The aim is to find the pressure at which the lattice parameter c of MoSbBr (P-6m2) reaches 14.088 Å, within 0.020 Å. This is determined by a series of PBE+D3(BJ) calculations in VASP 6.6.1. Calculations are available only at the following settings: 0, 1, 2 and 3 GPa.

The initial setting is 0 GPa. This gives 14.259 Å. The result up to this point is too high. Given that pressure usually shortens the lattice parameters, the setting 1 GPa is examined next. It gives 14.090 Å. This value satisfies the tolerance, and the search therefore ends.